The aim is to find, among 12 elemental crystals, a crystal whose elastic constant C44 is 92.7 GPa within 20.0 GPa. We calculate one candidate after another, using LDA in GPAW. For each candidate, the mean nearest-neighbour distance is available from previous calculations and is listed below.

```
candidate  structure  mean nearest-neighbour distance (Å)
W                bcc                                2.712
Tl               bcc                                3.274
Al          P6_3/mmc                                2.812
Cr               bcc                                2.416
Ga            I4/mmm                                2.887
Ge            I4/mmm                                2.427
V                bcc                                2.539
In               fcc                                3.253
Pb               fcc                                3.442
Sn               fcc                                3.310
C             I4/mmm                                1.507
C            diamond                                1.530
```

Among elemental crystals, a larger mean nearest-neighbour distance has mostly gone together with a lower elastic constant C44 in earlier results. This helps us decide which candidate to try. We start with Ga, which gives 9.9 GPa. Since this falls short, the next candidate should have a smaller mean nearest-neighbour distance. We take V, with 2.539 Å, and get 15.7 GPa. That is too low, so next comes a crystal with a smaller mean nearest-neighbour distance: Cr, whose mean nearest-neighbour distance is 2.416 Å. It gives 104.1 GPa. Its value matches the target of 92.7 GPa within the tolerance, so this is the crystal the search was meant to find.